### Which strain along [0001] under uniaxial stress brings MgHgO2 (R-3m) to the desired density

The task was to determine the strain along [0001] under uniaxial stress that brings the density of MgHgO2 (R-3m) to 7.886 g/cm³ within 0.008 g/cm³. I used rev-vdW-DF2 in VASP for this. Please keep in mind that the runs are restricted to -1.2, 0, +1.2 and +2.4 %.

The starting point was +2.4 %, where the result was 7.772 g/cm³.
It is known that stretching a crystal usually lowers its density. As the value was too low, the next run used +1.2 %, and the result was 7.822 g/cm³.
Drawing a straight line through the last two results, one arrives at about -0.3 %. The closest setting available is 0 %, and it gave 7.867 g/cm³.
That moved in the right direction but fell short, so the next run was further on, at -1.2 %, giving 7.907 g/cm³.
I was not able to find a setting that reaches the target. The results for -1.2 % and 0 %, which are adjacent among the available settings, bracket 7.886 g/cm³ without either being within the tolerance. The closest result is that of 0 %, 7.867 g/cm³. On a straight line between the two, the target would be reached at about -0.6 %.